**Finding the strain along [0001] under uniaxial stress that gives Ti4AlCoN2 (P-6m2) a chosen volume per atom**

The question here is which strain along [0001] under uniaxial stress sets the volume per atom of Ti4AlCoN2 (P-6m2) to 12.219 Å³, within 0.020 Å³, and we answer it with r2SCAN calculations in GPAW 26.7.0. Calculations are possible at -3, -1.5, 0, +1.5 and +3 % and at no intermediate or further settings.

A first calculation at −3 % gives 12.136 Å³.

The value so far is too low. Since stretching a crystal usually gives it more volume, the next run moves to −1.5 %, which gives 12.227 Å³. This lies within the tolerance of the target, so the search ends.